This study searches for the pressure that brings the mean nearest-neighbour distance of CaHfAl2O6 (R32) to 1.915 Å, to within 0.001 Å, using r2SCAN calculations in VASP. Runs can be performed at 0, 2.5, 5, 7.5 and 10 GPa, and at no settings in between.

We start at 2.5 GPa, where the calculation yields 1.922 Å.

At this point the result is too high. It is known that pressure usually brings the atoms closer together. This points the search toward 5 GPa, where the value is 1.915 Å. This is within the tolerance of the target, so the search ends here.